# Searching among crystals that contain iron for a given transverse speed of sound

The problem is to find which of 15 crystals that contain iron has a transverse speed of sound of 2.908 km/s, within 0.070 km/s. The transverse speed of sound is calculated with SevenNet-0 in SevenNet 0.13.0, for one candidate at a time.

The table below lists the mean nearest-neighbour distance of the candidates, as obtained in earlier calculations.

| candidate | mean nearest-neighbour distance (Å) |
|---|---|
| Sc2FeRuO6 (R3) | 2.04 |
| Fe2Co3Ni2Pt7 (P4mm) | 2.63 |
| FePb3S4 (Cmmm) | 2.74 |
| Fe3CoNi2 (P4/mmm) | 2.51 |
| MnCr4FeS8 (F-43m) | 2.35 |
| Fe2Ni4CuPt (P2/m) | 2.47 |
| FeSO4F (C2/c) | 1.62 |
| MnFeCoNi5 (Pmmm) | 2.46 |
| Ca2VFeO6 (P4/mmm) | 2.04 |
| VFeSb (half-Heusler) | 2.52 |
| Na2FeCoO4 (P-3m1) | 2.15 |
| NaFeAsO4 (Pnma) | 1.86 |
| MnFe2CoB2 (Cm) | 2.09 |
| Fe4Ni (Fmmm) | 2.44 |
| MnFeCo2Pt4 (Pmm2) | 2.59 |

Since earlier results for crystals that contain iron show that a larger mean nearest-neighbour distance mostly accompanies a lower transverse speed of sound, we let the mean nearest-neighbour distance guide the choice.

The search starts at Fe2Co3Ni2Pt7, whose calculated transverse speed of sound is 1.991 km/s.

Too low a value calls for a smaller mean nearest-neighbour distance. The next candidate is Na2FeCoO4, at 2.15 Å, and it yields 2.952 km/s.

This crystal is therefore the one sought, and the search ends here.